Pressure needed to reach a target band gap for Ca4SbBr2N (I-4m2)

At which pressure does the band gap of Ca4SbBr2N (I-4m2) reach 1.31 eV, within 0.01 eV? Calculations with PBEsol in GPAW answer this. Runs are possible only at 0, 1, 2, 3 and 4 GPa.

At 4 GPa, the first run gives 1.19 eV. Starting from an extreme setting gave a value that was too low. That leaves settings on one side only, and 3 GPa comes next, with a result of 1.23 eV.

A straight line through the last two runs reaches the target at about 1.0 GPa. The nearest available setting, 1 GPa, gives 1.31 eV. This falls within the tolerance, so the search for 1.31 eV ends with three runs.

Each run named in the text is listed here, earliest first.

| pressure (GPa) | band gap (eV) |
|---|---|
| 4 | 1.19 |
| 3 | 1.23 |
| 1 | 1.31 |